**Which of the crystals that contain silicon has the wanted minimum direct gap**

WC calculations in FLEUR are used to find, among 15 crystals that contain silicon, one with a minimum direct gap of 1.661 eV. A result within 0.100 eV counts as a match. Candidates are calculated one by one. Structures were relaxed beforehand with PBEsol.

The mean atomic mass is available for all candidates before the search. The list follows.

```
candidate,mean atomic mass (u)
SiGe (P-6m2),50.36
CaCu2SiTe4 (I-42m),88.21
Si3SnO8 (Immm),27.58
HfSi3O8 (C2/m),32.56
FeSi (P2_13),41.97
SiC (R3m),20.05
SnSiO4 (I4_1/amd),35.13
SiGe (Cm),50.36
SiSnC2 (P-4m2),42.70
Si3Ge (P-6m2),39.22
Mg2SiO4 (spinel),20.10
SiGeSn2O8 (Cmm2),38.84
CdSiAs2 (I-42d),72.58
HfSiO4 (Cmmm),45.10
SiGeO4 (Cmmm),27.45
```

Among crystals that contain silicon, those with a higher mean atomic mass mostly have a smaller minimum direct gap. The search uses this as a guide. First candidate: Si3Ge, with a minimum direct gap of 0.639 eV. The result is below the target. The next candidate should have a lower mean atomic mass. SiGeO4, at 27.45 u, gives 3.047 eV. A linear estimate from the last two results gives a mean atomic mass of about 34.22 u. The closest remaining candidate is SnSiO4, at 35.13 u. The result is 2.229 eV. Too high. SiGeSn2O8 is chosen next for its higher mean atomic mass of 38.84 u. The result is 1.424 eV. Search closed without a match after four runs. The results so far and the search rule put the wanted mean atomic mass between 35.13 u and 38.84 u. No untried candidate has a mean atomic mass in that interval. The closest result was that of SiGeSn2O8, at 1.424 eV.